I wanted to find the shear strain between [110] and [001] at which the minimum direct gap of InP (zinc blende) reaches 0.501 eV, within 0.007 eV, using WC calculations in GPAW 26.7.0. My runs are restricted to a fixed set of settings, namely 0, +1.2, +2.4 and +3.6 %.

I began with a run at 0 %, which gave 0.546 eV. Because the first result was too high at the extreme setting, only one side of the range is left to search. I took +1.2 % next and obtained 0.505 eV. The result lies within the tolerance of the target, so no further runs are needed.